This search looks for a minimum direct gap of 0.648 eV, within 0.100 eV, among 9 crystals of three elements. Each candidate is calculated in turn with r2SCAN+rVV10 in VASP. The crystal structures were relaxed beforehand with HSE06+D3. We list the candidates together with their known mean atomic masses.

| candidate | mean atomic mass (u) |
|---|---|
| C4S3Cl4 (P-1) | 26.0 |
| Bi2Te2S (R-3m) | 141.0 |
| HfW2O8 (P-3m1) | 61.3 |
| HgH6C2 (P2_1/c) | 25.6 |
| Bi2S2O (P4/nmm) | 99.6 |
| In2TeSe (P-3m1) | 109.1 |
| AlSbCl6 (C2/m) | 45.2 |
| H7C11N (P2_1/c) | 8.1 |
| YSiTe3 (P-31m) | 100.0 |

The choice of candidates follows a trend in earlier results for crystals of three elements. There, a higher mean atomic mass mostly comes with a smaller minimum direct gap.

The first candidate is Bi2S2O. Its minimum direct gap comes out as 1.073 eV. This exceeds the target. The next candidate has a higher mean atomic mass. We choose In2TeSe, with 109.1 u, which yields 0.641 eV. The target, 0.648 eV, is thus met by this crystal. In total the search took two runs.